Finding the share of N replaced by C that gives HfN (rock salt) a chosen mean nearest-neighbour distance

Problem: find the share of N replaced by C for which the calculated mean nearest-neighbour distance of HfN (rock salt) lies within 0.0030 Å of 2.2900 Å. Method: LDA, in GPAW. Only the following settings are available for runs: 0, 25, 50, 75 and 100 %.

We begin at 50 % and obtain 2.2605 Å.

Too low, but a single point says nothing about the slope. We therefore run at 25 %, which gives 2.2480 Å.

Since the value moved the wrong way, the next setting is 75 %, on the other side. The result is 2.2761 Å.

If the value changes linearly, the target lies at about 100 %. So we take 100 %, the nearest setting, and find 2.2895 Å.

We have reached the target of 2.2900 Å within the tolerance, which ends the search.